Finding a crystal with a set defect formation energy among point defects in crystals that contain copper

Of 13 point defects in crystals that contain copper, we looked for one with a defect formation energy of 4.93 eV to within 0.20 eV, calculating the defect formation energy with r2SCAN in VASP for one candidate at a time.

The maximum shift of a host atom of each candidate was known from earlier calculations:

| candidate | crystal structure | defect | max. shift of a host atom (Å) |
|---|---|---|---|
| Cu3Au | Cu3Au type | Cu-on-Au antisite, cell of 32 atoms | 0.060 |
| MgCuP | Pnma | Cu vacancy, cell of 23 atoms | 0.142 |
| LuZnCuAs2 | P3m1 | Cu interstitial, cell of 31 atoms | 0.145 |
| Cu | fcc | Cu interstitial, cell of 28 atoms | 0.337 |
| NaCuSe | P4/nmm | Na vacancy, cell of 23 atoms | 0.102 |
| Al6Cu2Ru | P-3m1 | Cu vacancy, cell of 35 atoms | 0.692 |
| CaCuSb | P6_3/mmc | H interstitial, cell of 25 atoms | 0.266 |
| LaCuSeO | P4/nmm | Cu-on-Se antisite, cell of 32 atoms | 0.114 |
| GaInCu2O4 | P-3m1 | O vacancy (next to 1 Cu and 3 Ga), cell of 31 atoms | 0.440 |
| Cu7Ir | P4/mmm | Ir vacancy, cell of 31 atoms | 0.044 |
| Al5Ni4Cu | P4/m | Al-on-Ni antisite, cell of 30 atoms | 0.126 |
| Al8Cu3Ru | C222 | Ru-on-Cu antisite (site 1 of 3), cell of 36 atoms | 0.046 |
| TiNbAl5Cu | P4/mmm | Nb-on-Ti antisite, cell of 32 atoms | 0.043 |

Earlier results for point defects in crystals that contain copper showed that those with a larger maximum shift of a host atom mostly had a higher defect formation energy, and this guided the choice.

We started with the Al-on-Ni antisite in Al5Ni4Cu, which gave 1.81 eV.

To bring the value up, we picked the Cu interstitial in Cu, with a larger maximum shift of a host atom of 0.337 Å, and obtained 4.91 eV.

It met the target of 4.93 eV, so no further crystals were examined.